**Dependence of the density of K2HgAs (P6_3/mmc) on the biaxial strain in the (10-10) plane and choice of a working point**

The question here is which biaxial strain in the (10-10) plane gives K2HgAs (P6_3/mmc) a density of 4.622 g/cm³, to within 0.006 g/cm³. Calculations with PET-MAD-S 1.6, run in UPET, are used to answer it. The possible settings for a run are limited to -1, 0, +1 and +2 %, so the answer has to be found among these values.

Starting at -1 %, the result is 4.705 g/cm³. The value so far is too high. Since stretching a crystal usually lowers its density, the next run moves to 0 %, which gives 4.668 g/cm³. From the last two results a linear estimate of +1.2 % follows. The nearest available setting to this is +1 %, which gives 4.625 g/cm³. The deviation from the target is now within the tolerance. The search therefore ends after three runs.